This search runs through 10 films that contain lead one at a time, calculating the ionisation energy with PBEsol in PySCF, until one gives 5.16 eV within 0.09 eV. Each candidate has a band gap from earlier calculations. These are listed below.

```
candidate,crystal structure,film,band gap (eV)
SnPb5Se6(010),C2/m,12.9 Å,0.5
SnPbSe2(110),–,"9 Å, Sn at the surface",0.8
SiGe2Pb(11-20),R3m,4.2 Å,0.3
PbCl2(110),fluorite,9.8 Å,3.3
SiGePbC(11-20),P3m1,3.8 Å,0.8
Pb2TeSe(11-20),R-3m,4.4 Å,1.2
SnPbTeS(11-20),R3m,6.5 Å,0.3
CdPbS2(100),Pmn2_1,3.9 Å,1.4
PbSe(110),–,"9 Å, Pb at the surface",1.0
PbBr2(100),rutile,17.6 Å,2.6
```

Among films that contain lead, a larger band gap has mostly gone with a higher ionisation energy in earlier results. The search uses this as a guide.

For SiGe2Pb(11-20), the first candidate, the ionisation energy is 4.89 eV.

Below target, so the next candidate is SnPbSe2(110), with a larger band gap of 0.8 eV. It gives 4.99 eV.

A straight line through the two latest results gives a band gap of about 1.6 eV. CdPbS2(100) comes nearest with 1.4 eV, and its result is 5.16 eV.

This matches 5.16 eV within the tolerance. The search ends here.